Question: at which biaxial strain in the (001) plane does the volume per atom of RuSi (CsCl type) reach 12.66 Å³, within 0.03 Å³? Calculations with PET-OMat-S in UPET answer it. Runs are possible only at -1, 0, +1 and +2 %.

The first run, at +1 %, gives 12.84 Å³.

Because stretching a crystal usually gives it more volume, a value that is too high calls for a step toward −1 %. That run yields 12.47 Å³.

By a straight line through the two latest runs, the target falls at about 0.0 %. The closest setting, 0 %, yields 12.65 Å³.

This lies within the tolerance, so the search ends after three runs.